The aim was to identify which of 8 crystals of space group Cmmm had a density of states near the Fermi level of 1.20 states/eV per atom within 0.04 states/eV per atom. Candidates were calculated one after the other with LDA in SIESTA 5.4.2. The crystal structures had been relaxed with PBEsol before these calculations. The following table contains the mean atomic mass of all candidates, which was known in advance.

```
candidate  mean atomic mass (u)
TiNbO4                    34.13
Al5Cu                     33.08
MnCo2Pd5                  88.11
MnNi2Pt                   91.85
CrMo                      73.97
Hf2TiTaN4                 80.23
MnCo2Ni5                  58.28
Ni2PdPt                  104.72
```

Earlier results for crystals of space group Cmmm showed that those with a higher mean atomic mass mostly had a higher density of states near the Fermi level. This trend guided the choice of candidates. The search started with Hf2TiTaN4 and obtained 0.39 states/eV per atom. This result was too low, so a crystal with a higher mean atomic mass was taken next: Ni2PdPt, with 104.72 u, gave 1.66 states/eV per atom. From a straight line through the two latest results, the target was expected near a mean atomic mass of 95.85 u. We therefore calculated MnNi2Pt, with 91.85 u, and obtained 1.00 states/eV per atom. The search terminated after three runs without identifying the wanted crystal. Its mean atomic mass was constrained by the results and the guiding rule to lie between 91.85 u and 104.72 u, yet the untried candidates all lay outside this range. The result closest to it was 1.00 states/eV per atom, obtained for MnNi2Pt.